Finding the pressure that gives SiGe2Pb (P3m1) the wanted lattice parameter a

We want the pressure at which SiGe2Pb (P3m1) has a lattice parameter a of 4.1002 Å, within 0.0070 Å. The calculations for this are done with PET-MAD-S 1.6 in UPET 0.3.1. For this question, the runs are limited to 0, 1.5, 3, 4.5 and 6 GPa. Other settings cannot be computed here.

At 0 GPa, the first calculation gives 4.1686 Å.

The value so far is too high. Since pressure usually shortens the lattice parameters, the next run uses 1.5 GPa, and it gives 4.1300 Å.

Following a straight line through the last two runs, the target should be at about 2.7 GPa. So we try 3 GPa, the nearest available setting, and get 4.0954 Å.

That is close enough to the target of 4.1002 Å, so the search stops here after three runs.